For CoSi2 (fluorite), a phonon-limited resistivity at 300 K of 8.68 μΩ cm is wanted, with a tolerance of 0.05 μΩ cm. The pressure is changed from run to run, and the phonon-limited resistivity at 300 K is calculated each time with r2SCAN in the unnamed plane-wave code. The choice of settings is limited, since a run can be set up only at 0, 2, 4 and 8 GPa.

The first run is made at 8 GPa, and a value of 7.90 μΩ cm is obtained. The first run was made at an end of the range, and the value obtained was too low. Only the settings on one side therefore remain, so 2 GPa is tried next. It gives 8.65 μΩ cm. This is within the tolerance, so the search is complete.